With HSE06 in VASP, 14 crystals of space group R-3m are calculated one at a time until a minimum direct gap within 0.200 eV of 3.894 eV is found. For each candidate the mean atomic mass is known in advance. The table gives these values.

| candidate | mean atomic mass (u) |
|---|---|
| NaScS2 | 33.0 |
| GaCuSe2 | 72.8 |
| BaNiF6 | 38.8 |
| ScInS2 | 56.0 |
| MgGeN2 | 31.2 |
| GaHO2 | 25.7 |
| BaGeF6 | 40.5 |
| Mg2TeS | 52.1 |
| InAgO2 | 63.7 |
| YGaN2 | 46.7 |
| GaInN2 | 53.1 |
| LiInS2 | 46.5 |
| LiN3 | 12.2 |
| ScAuTe2 | 124.3 |

Among crystals of space group R-3m, earlier calculations indicate that a higher mean atomic mass usually goes with a smaller minimum direct gap, and the search is guided accordingly.

LiN3 is calculated first, giving a minimum direct gap of 5.683 eV.

Too high. Moving to a higher mean atomic mass, the search takes BaNiF6, whose mean atomic mass is 38.8 u, and obtains 4.033 eV.

That identifies the crystal in question, and the search stops here.